**Screening crystals of space group Cm for a chosen mean nearest-neighbour distance**

This search covers 8 crystals of space group Cm. The target is a mean nearest-neighbour distance of 2.00 Å, within 0.03 Å, and each candidate gets its own SevenNet-0 run in SevenNet 0.13.0. The mean atomic mass of each candidate is already known:

```
candidate	mean atomic mass (u)
Pt8Si7Ge	114.4
Sc2Al3BN6	22.1
Si3Sn2	64.3
Si3Ge8Sn3	73.0
AlIn2N3	49.8
Sc2SiGeO7	27.5
MgZnCd3O5	50.7
SiGe11	68.9
```

We use a trend from earlier results for crystals of space group Cm: where the mean atomic mass is higher, the mean nearest-neighbour distance is mostly larger. First candidate: Si3Ge8Sn3, with 2.49 Å. Since the result is too high, the next candidate has a lower mean atomic mass: Sc2SiGeO7, at 27.5 u, giving 1.76 Å. Fitting a straight line to the last two results points to about 42.5 u in mean atomic mass. Among those left, AlIn2N3 is nearest with 49.8 u. Its result is 2.04 Å. No crystal was found. The wanted mean atomic mass should fall between 27.5 u and 49.8 u, going by the results and the rule behind the search. None of the remaining candidates falls there. AlIn2N3 came closest, with 2.04 Å. The target was 2.00 Å.